Which of 11 crystals that contain gallium has a band gap of 9.1 eV, within 0.3 eV? We calculate the band gap for one candidate at a time, with DD-RSH-CAM in VASP. Before these calculations we relax all structures with PBEsol. For all candidates the mean atomic mass is known in advance. Here it is:

```
candidate     structure  mean atomic mass (u)
Li2Ga2TeS3           C2                  47.1
Li3AlGa2O6         C2/m                  23.6
Ga2Cu2TeS3           C2                  61.3
ZnAlGaO4           Imma                  32.3
LiGaO2             R-3m                  27.2
AlGaAsP            Pmm2                  50.7
ScGaIn2N4           R3m                  50.0
MgZnAl2Ga2O8       Imm2                  29.4
Li3Al2GaO6         C2/m                  20.0
Ga2Au2TeS3           C2                  94.6
MgAlGaO4           Imma                  26.4
```

The choice follows a trend from earlier results for crystals that contain gallium: a higher mean atomic mass mostly comes with a smaller band gap. Candidate one is Ga2Cu2TeS3. The calculation gives 2.0 eV. The value falls short. We choose Li3Al2GaO6, whose mean atomic mass of 20.0 u is lower. The calculation yields 9.1 eV. This is within the tolerance of the target, and the search stops after two runs.